To find the strain along [001] under uniaxial stress at which As2Se3S11 (P-1) had an effective hole mass of 1.09 mₑ, within 0.02 mₑ, a series of PBE+D3(BJ) calculations was run in VASP 6.6.1. Only the settings -1.6, -0.8, 0 and +0.8 % were available for the runs.

At +0.8 %, the first run gave 1.55 mₑ. At the outermost setting the value was too high. This left the settings on one side only, and of these -0.8 % was taken next. It gave 1.22 mₑ. A straight line through the last two runs reached the target at about -1.43 %. The nearest available setting was -1.6 %, which gave 1.10 mₑ. This was within the tolerance, and the search ended there.